A crystal with a chosen elastic constant C13 from among crystals of space group R-3m

We seek, among 11 crystals of space group R-3m, a crystal with an elastic constant C13 of 42.8 GPa to within 4.0 GPa. Each candidate is calculated in turn with MACE-MPA-0, using MACE 0.3.16.

For each of the candidates, the volume per atom has been determined in previous calculations. The values are as follows.

| candidate | volume per atom (Å³) |
|---|---|
| Li2Pd3SN8 | 10.54 |
| ZrVN2 | 10.39 |
| CoCuSi4 | 13.81 |
| CaAg4Bi2 | 23.78 |
| Zr3CrN4 | 11.29 |
| TiAl3Co3Mo | 13.19 |
| YNbC2 | 13.36 |
| Ti4FeNiIr2 | 14.41 |
| Sc2AsSe | 20.65 |
| AlMo | 15.45 |
| Sc3In2N5 | 12.05 |

Earlier results for crystals of space group R-3m show that those with a larger volume per atom mostly have a lower elastic constant C13. This guides the choice among the candidates.

The first candidate is AlMo, whose elastic constant C13 comes out as 77.0 GPa. Being too high, this points towards a larger volume per atom. The candidate Sc2AsSe, with a volume per atom of 20.65 Å³, gives 45.1 GPa. That agrees with 42.8 GPa within the tolerance, so this crystal is the one we were looking for.